At which pressure does the maximum zone-centre phonon frequency without LO shift of MoC (WC type) reach 596 cm⁻¹, to within 1 cm⁻¹? Calculations with PBE in Quantum ESPRESSO answer this. The choice is restricted to 0, 2.5, 5 and 10 GPa.

The search begins at 10 GPa, which gives 618 cm⁻¹. Since the first run sat at the edge of the available settings and its value was too high, the remaining settings all lie on one side. Of these, 5 GPa is tried next and gives 605 cm⁻¹. On a linear estimate the target lies at about 1.5 GPa. The nearest setting that can be used is 2.5 GPa. It gives 599 cm⁻¹. The step was in the right direction but fell short. A run at 0 GPa gives 592 cm⁻¹. The search ends without a match. 0 GPa and 2.5 GPa are neighbours among the available settings, and their results bracket 596 cm⁻¹, yet both fall outside the tolerance. The closer one is 2.5 GPa, with 599 cm⁻¹. Linear interpolation puts the target at about 1.4 GPa.